At which pressure does the lattice parameter c of HfSe2 (P4_2/nmc) reach 6.728 Å, give or take 0.004 Å? Calculations with PBE in CP2K 2026.2 can answer that. The possible settings are 0, 0.5, 1, 1.5 and 2 GPa. Runs at other values are not an option.

The search opens at 0 GPa, with a result of 6.749 Å. With the current value too high, we can use a simple physical fact. Pressure usually shortens the lattice parameters. Following this, the search moves to 1 GPa and obtains 6.712 Å. The last two runs, joined by a straight line, reach the target at roughly 0.57 GPa. So the next run is at 0.5 GPa, the nearest setting available, giving 6.730 Å. This meets the target of 6.728 Å within the tolerance, so no further runs are needed. In all, the search took three runs.